For MnCo7 (P4/mmm), the in-plane stress is to be brought to −8.03 GPa within 0.70 GPa by choosing the biaxial strain in the (110) plane. Runs use MEAM in LAMMPS 22 Jul 2025. The available settings are -2, -1, +1 and +2 %, and no others.

First run at −1 %: the result is −3.69 GPa.

−2 % is tried next because the value so far is too high and more stretching needs more tensile stress. The result is −7.77 GPa. That is within the tolerance, so the search ends here.